**Al4SbAs3 (R3m): finding the biaxial strain in the (10-10) plane that gives a target mean nearest-neighbour distance**

The aim was a mean nearest-neighbour distance of 2.516 Å for Al4SbAs3 (R3m), within 0.002 Å, by varying the biaxial strain in the (10-10) plane. Calculations used PBEsol in VASP 6.6.1. Only 0, +1.2, +2.4 and +3.6 % are available as settings for the runs.

The first run, at 0 %, gives 2.482 Å. The current result is too low. Because stretching a crystal usually moves its atoms apart, the search moved to +1.2 %, which gave 2.498 Å. A straight line through the last two runs points to about +2.5 %. The run at +2.4 %, the nearest setting, gives 2.511 Å. The step was in the right direction but too short. A run at +3.6 % gives 2.517 Å. This is within the tolerance, and the search ends. Interpolated between runs, 2.516 Å is reached at about +3.40 %.